**Search over strain along [100] under uniaxial stress for a given mean nearest-neighbour distance in CuAgAu2Sn2 (Immm)**

This section looks for the strain along [100] under uniaxial stress at which the mean nearest-neighbour distance of CuAgAu2Sn2 (Immm) is 2.7645 Å, within 0.0006 Å. All runs use PET-OMat-S in UPET 0.3.1. Calculations can be carried out only at the following settings: -2, -1, 0, +1 and +2 %.

Starting at 0 %, the result is 2.7617 Å. So far the result is too low, and stretching a crystal usually moves its atoms apart. This points to +2 % as the next setting, which yields 2.7692 Å. Using a straight line through the last two runs, the estimate is about +0.7 %. The nearest setting, +1 %, yields 2.7642 Å. Here the result falls within the tolerance, which concludes the search.